Finding the biaxial strain in the (0001) plane that gives Zr3Ge3N8 (R3) a target minimum direct gap

We want to find the biaxial strain in the (0001) plane that brings the minimum direct gap of Zr3Ge3N8 (R3) to 2.11 eV, give or take 0.02 eV, using LDA in Quantum ESPRESSO. All calculations start from structures relaxed earlier with r2SCAN. Runs can be done at -2, -1, 0, +1 and +2 %, but not at any setting in between or beyond.

Our starting point is 0 %, which gives 2.29 eV. Since the result is too high and the direction is not yet known, we make a second run at +1 %. The result is 2.20 eV. Drawing a straight line through the last two points puts the target near +2.0 %, so we run at +2 %, the closest setting available, and get 2.10 eV. That falls close enough to 2.11 eV, and the search is done.